The question here is which of the 12 crystals of four elements comes to a maximum zone-centre phonon frequency without LO shift of 671 cm⁻¹, to within 20 cm⁻¹. Calculations are done one candidate at a time, with PBEsol in the unnamed plane-wave code. Values of mean nearest-neighbour distance from earlier calculations are listed for every candidate below.

```
candidate   structure  mean nearest-neighbour distance (Å)
ScHfTaO6       P4_2nm                                2.010
TaNb3V2C6        C2/m                                2.136
Cd4Te2SeS          Pm                                2.624
SrTa2PbO6      P4/mmm                                2.173
Li2WSiO6         P4/m                                1.908
VWMoC            P3m1                                2.316
SrNiAgAs2       I-4m2                                2.670
MgTiCo6C2      P4/mmm                                2.001
Li2CdSiTe4      I-42m                                2.603
Ti2TaMoSi4       Pmm2                                2.595
Mg2Zn2CdS5      I-4m2                                2.386
TaWMoP3          P3m1                                2.456
```

The choice was guided by earlier results for crystals of four elements: where the mean nearest-neighbour distance is larger, the maximum zone-centre phonon frequency without LO shift is mostly lower. The first candidate is SrNiAgAs2, with a maximum zone-centre phonon frequency without LO shift of 220 cm⁻¹. Too low. Moving to a smaller mean nearest-neighbour distance, the search takes TaNb3V2C6, at 2.136 Å, which returns 726 cm⁻¹. Draw a straight line through the last two results. It reaches the target near a mean nearest-neighbour distance of 2.194 Å. The closest remaining candidate is SrTa2PbO6 (2.173 Å), and it gives 672 cm⁻¹. The search ends with this crystal, whose result is within the tolerance.